Matching a wanted band gap within a set of crystals that contain lead

Which of 12 crystals that contain lead has a band gap of 2.21 eV, within 0.09 eV? We calculate the band gap for one candidate at a time, with PBE in GPAW 26.7.0. The crystal structures were relaxed beforehand with PBEsol. The known values of the mean atomic mass are these:

| candidate | structure | mean atomic mass (u) |
|---|---|---|
| Sc2SnPbO6 | R32 | 51.18 |
| HgPb3SeS3 | Pm | 124.67 |
| TiSnPb2O6 | Amm2 | 67.70 |
| SiGe2Pb | Pmm2 | 95.14 |
| SnPbTe2 | P4/mmm | 145.28 |
| CdGePbTe4 | I-4 | 128.95 |
| NbCrPb | P-62m | 117.37 |
| ZnHgPbS3 | P3m1 | 94.89 |
| Li2Ta2PbO7 | I4/mmm | 57.91 |
| TaPb2BiO6 | Fm-3m | 90.03 |
| Pb3SeS2 | Immm | 127.45 |
| PbF2 | P4_12_12 | 81.73 |

For crystals that contain lead, earlier results link mean atomic mass and band gap. Where the mean atomic mass is higher, the band gap is mostly smaller. This helps us pick candidates. Our first choice is NbCrPb. The calculated band gap is 0.00 eV. Too low. We need a lower mean atomic mass, so we take TiSnPb2O6 (67.70 u). It gives 2.24 eV. The result is close enough to 2.21 eV, and the search stops here.